### Selecting from crystals that contain lead by Fermi velocity

This brief records a search among 8 crystals that contain lead for a Fermi velocity of 10.602 ×10⁵ m/s (tolerance 0.200 ×10⁵ m/s). Each candidate is calculated in turn with VASP 6.6.1 at the TPSS level. The table below gives the known mean atomic mass for every candidate.

| candidate | structure | mean atomic mass (u) |
|---|---|---|
| Au3Pb | Fm-3m | 200 |
| PbSb | WC type | 164 |
| SiPb3 | R3m | 162 |
| PbAs | WC type | 141 |
| PbBi | WC type | 208 |
| GePb | zinc blende | 140 |
| PbC3 | P-4m2 | 61 |
| CaPbBi2 | P4/mmm | 166 |

In earlier results for crystals that contain lead, the mean atomic mass and the Fermi velocity mostly rise together, so that a higher mean atomic mass tends to accompany a higher Fermi velocity. This informs the choice of candidate.

For the first candidate, PbBi, the Fermi velocity comes out as 11.250 ×10⁵ m/s.

The last value being too high, Au3Pb follows, with a lower mean atomic mass of 200 u. It returns 10.504 ×10⁵ m/s.

This candidate satisfies the target within the tolerance, which completes the search after two runs.